This search goes through 16 point defects in crystals that contain lithium to find a maximum gap near the Fermi level of 1.517 eV within 0.200 eV. The calculations use PBEsol in VASP 6.6.1, one candidate at a time. Previous calculations give the change in volume per atom of all candidates. They are shown in the following table.

```
candidate    crystal structure                                                              defect  change in volume (%)
Li3NbS4                  P-43m                                                            12.5% As                 0.872
BaSrLi2H6               P4/mmm                                                             8.33% O                 0.208
Li4Zn4As3P               P-43m                                          Cu-doped, cell of 24 atoms                -1.486
LiF                  rock salt                                          Se-doped, cell of 32 atoms                13.713
Li7NbO6                     R3                                          Zn-doped, cell of 28 atoms                 1.712
LiCrPBr                   P3m1                                          Se-doped, cell of 36 atoms                -0.886
Li3SbS3                    R-3                                          Si-doped, cell of 28 atoms                -0.483
LiBiCl6                    R-3                                          Na-doped, cell of 32 atoms                 2.641
LiNbF6                     R-3                                                             16.7% O                -0.382
Li3Ag3BrCl5               P3m1                                          Mg-doped, cell of 36 atoms                 1.131
LiNbO3                    C2/m                                          Co-doped, cell of 30 atoms                -3.560
Li2NbBiO6                   R3                                          Mo-doped, cell of 40 atoms                -0.794
LiTaGeO5                  C2/c                                          In-doped, cell of 32 atoms                 2.594
Li3N                    P6/mmm  Mn-doped, +1% biaxial strain in the (0001) plane, cell of 32 atoms                -0.129
LiCSN                   P6_3mc                                          Pb-doped, cell of 32 atoms                 6.996
LiZnN             half-Heusler                                          Mg-doped, cell of 48 atoms                 2.557
```

Earlier results are available for point defects in crystals that contain lithium. They show that the maximum gap near the Fermi level mostly rises with the change in volume per atom, so a larger change in volume per atom points to a larger maximum gap near the Fermi level. This guides the selection.

The search starts with Si-doped Li3SbS3, which gives 0.891 eV. Since the value is too low, Mg-doped Li3Ag3BrCl5 is taken next for its larger change in volume per atom of 1.131 %. The result is 1.436 eV. This value is within the tolerance. The search ends with this crystal, after two runs.